Sought among 11 crystals of space group P-4m2 that contain selenium: a density of 5.78 g/cm³, within 0.10 g/cm³. Candidates are calculated one at a time with PET-OMAD-S in UPET.

Known mean atomic mass of each candidate:

| candidate | mean atomic mass (u) |
|---|---|
| Ca4Te3Se | 77.8 |
| MgBeSe2 | 47.8 |
| MgHgSe2 | 95.7 |
| Mg4Te3Se | 69.9 |
| Be4Te3Se | 62.2 |
| Be2TeSe | 56.1 |
| ZrTiSe4 | 75.8 |
| Hg4Se3S | 133.9 |
| ZnHgSe2 | 106.0 |
| HgPbSe2 | 141.4 |
| LiIn3As2Se2 | 82.4 |

In earlier results for crystals of space group P-4m2 that contain selenium, mean atomic masses and densities mostly rise together: a higher mean atomic mass usually means a higher density. This guides the choice.

First candidate: Ca4Te3Se, 3.61 g/cm³.

Since the target is undershot, the next candidate is Hg4Se3S, whose mean atomic mass is higher at 133.9 u, and it returns 7.97 g/cm³.

The last two results, joined linearly, point to a mean atomic mass of about 105.7 u. Of those left, ZnHgSe2 is closest (106.0 u). Result 6.94 g/cm³.

The value is above the target, so the next candidate has a lower mean atomic mass. This is LiIn3As2Se2 (82.4 u), which gives 5.06 g/cm³.

Linear estimate for mean atomic mass: about 91.4 u. Next MgHgSe2, the nearest remaining at 95.7 u: 5.80 g/cm³.

Close enough to 5.78 g/cm³, so this is the crystal sought.